At which share of In replaced by Bi does the density of GaIn3O6 (R3) reach 6.8 g/cm³, within 0.1 g/cm³? We answer this with PBE calculations in VASP 6.6.1. The available settings are 0, 33.3, 66.7 and 100 %, and no others can be used for a run.

The starting run at 33.3 % comes out at 7.6 g/cm³. The value is above the target, but one run does not show the direction. So we try 0 %, which gives 6.8 g/cm³. With this, we are within the tolerance of the target, and no further runs are needed.